## Crystals that contain oxygen: screening by effective hole mass

Among 14 crystals that contain oxygen, one is sought whose effective hole mass equals 0.623 mₑ to within 0.060 mₑ. Candidates are calculated in turn with PBE, using Quantum ESPRESSO.

The band gap of each candidate, known from earlier calculations, is listed in the table below.

| candidate | structure | band gap (eV) |
|---|---|---|
| Sr2SeO | R-3m | 2.01 |
| BaTiSO2 | Pm | 1.78 |
| SiO2 | P4_12_12 | 5.53 |
| MgZn3O4 | P3m1 | 1.18 |
| Cu2Ag2SO | Cmm2 | 0.64 |
| LiNbO3 | C2/m | 3.65 |
| KLiTa2O6 | R3m | 2.70 |
| LaLu2YO6 | P4/mmm | 2.08 |
| BaCaYAsO6 | F-43m | 3.50 |
| NbAlPb2O6 | Amm2 | 2.15 |
| Si3GeO8 | Cmmm | 3.60 |
| HfO2 | Pca2_1 | 4.42 |
| Li2ZrMoO6 | R3 | 2.66 |
| Mg4PdO6 | R-3c | 1.93 |

The selection is guided by a trend found earlier for crystals that contain oxygen: those with a larger band gap tend to have a larger effective hole mass.

The first candidate is SiO2, for which the effective hole mass comes out as 1.784 mₑ. As the result exceeds the target, the next candidate should have a smaller band gap. BaCaYAsO6, with 3.50 eV, gives 1.396 mₑ. The value lies above the target. The search therefore turns to NbAlPb2O6, whose band gap of 2.15 eV is smaller, and obtains 0.568 mₑ. Since this result is within the tolerance, the crystal in question is the one looked for.